### Setting the mean nearest-neighbour distance of RbSnBr3 (cubic perovskite) through the biaxial strain in the (111) plane

Which biaxial strain in the (111) plane brings the mean nearest-neighbour distance of RbSnBr3 (cubic perovskite) to 3.1770 Å within 0.0007 Å? PBE runs in GPAW decide it. The settings are limited to -1, -0.5, 0, +0.5 and +1 %.

First run at 0 %: 3.1832 Å. The value is too high. Since stretching a crystal usually moves its atoms apart, the next setting is -1 %, which gives 3.1700 Å.

A straight line through the last two results points to about -0.47 %. -0.5 % is the nearest setting and gives 3.1765 Å. This lies within tolerance. No further runs are needed.

Below is every run from this text, in run order.

```
strain (%)  mean nearest-neighbour distance (Å)
0                                        3.1832
-1                                       3.1700
-0.5                                     3.1765
```